The aim is to find which of 12 crystals that contain tungsten has an effective hole mass of 0.709 mₑ, within 0.020 mₑ. The effective hole mass is calculated for one candidate at a time with r2SCAN+D3(BJ) in VASP.

The table below lists the band gap of each candidate, taken from earlier calculations.

```
candidate  structure  band gap (eV)
W3Se5S            Cm          1.091
WMoTeSe3        P3m1          0.447
W3Se2S4           Cm          1.124
W2Se3S            Cm          1.109
WMoTe2Se2         Pm          0.897
WMoSe3S           Cm          0.985
W2Se3S          C2/m          1.051
WMoTe4            Cm          0.967
WMo3Se2S6         Pm          0.974
W2Mo2Se7S         Pm          0.994
WMo3Se6S2         Cm          0.933
W2SeS3            Pm          1.147
```

Among crystals that contain tungsten, a larger band gap has mostly gone together with a smaller effective hole mass in earlier results, and the choice was made accordingly. The first candidate is WMoTeSe3, with an effective hole mass of 1.168 mₑ. Too high a value calls for a larger band gap. The next candidate, WMoTe2Se2 with 0.897 eV, gives 1.284 mₑ. For WMoTe2Se2, the result moved away from the target despite the rule of thumb. This indicates that band gap alone is not decisive. Because the result is too high, W2SeS3 is calculated next, as its band gap of 1.147 eV is larger. It gives 0.693 mₑ. Since the result agrees with 0.709 mₑ, this crystal is the one that was looked for.